Here is how I found the biaxial strain in the (001) plane at which In (I-43d) has a density of 7.463 g/cm³, to within 0.006 g/cm³. All runs were done with PET-OMAD-S in UPET 0.3.1. Runs are possible only at -3, -2, -1 and 0 %, so that is the set of settings to choose from.

To begin with I tried -3 %, which gave 7.536 g/cm³. The value so far was too high, and since stretching a crystal usually lowers its density, the next setting had to lie on the side that corrects this. I chose -2 %, which gave 7.513 g/cm³. A linear estimate from the last two runs gives roughly +0.2 %, and since 0 % is the nearest available setting, I ran that and obtained 7.420 g/cm³. On a straight line through the previous two points the target falls at about -0.9 %. Taking the nearest setting, -1 %, gave 7.463 g/cm³. Since this lies within the tolerance, the search was complete after four runs.